# Dependence of the band gap of SiO2 (P3_221) on biaxial strain in the (0001) plane

The question is at which biaxial strain in the (0001) plane the band gap of SiO2 (P3_221) reaches 6.67 eV, within 0.01 eV. Calculations with SCAN in VASP answer it. The calculations rest on structures relaxed earlier with LDA. Calculations are available only at -1.6, -0.8, 0, +0.8 and +1.6 %, so the answer must be chosen from these settings.

Starting at 0 % gives 6.72 eV. The result lies above the target, but one run cannot tell which way the setting should move. A run at -1.6 % gives 6.84 eV. The last two points, joined by a straight line, meet the target at roughly +0.67 %. The closest available setting is +0.8 %, with a result of 6.66 eV. This agrees with the target of 6.67 eV within the tolerance, so the search ends after three runs.